# Locating the pressure that yields the required refractive index in NaN3 (C2/m)

The refractive index of NaN3 (C2/m) is calculated at several values of pressure with PBEsol in VASP, until it reaches 1.640 to within 0.005. The settings open to calculation are limited to 0, 1.5, 3, 4.5 and 6 GPa.

Starting at 3 GPa, the result is 1.605. This lies below the target. To establish the direction, a second run is carried out at 4.5 GPa, which gives 1.624. A straight line through the last two runs reaches the target at about 5.8 GPa. The nearest available setting is 6 GPa, which gives 1.639. This lies within the tolerance, so the search ends here.

The table below gives every run, in chronological order.

```
pressure (GPa)  long-wavelength refractive index
3                                          1.605
4.5                                        1.624
6                                          1.639
```